The aim is a lattice parameter a of 3.4966 Å for YNi2B2C (I4/mmm), within 0.0030 Å, by changing the pressure. Each setting was calculated with PET-OMat-S, using UPET 0.3.1. Since the calculations can only be done at 0, 3, 6 and 9 GPa, the question really comes down to which of these settings gets closest.

The first run, at 0 GPa, gives 3.5327 Å. The current result is too high, and pressure usually shortens the lattice parameters. Putting those two together, the next setting to try was 3 GPa. It gave 3.5135 Å.

A linear estimate from the last two runs suggests 5.6 GPa. I ran the nearest available setting, 6 GPa, and got 3.4956 Å. That is within the tolerance, so the search stops here.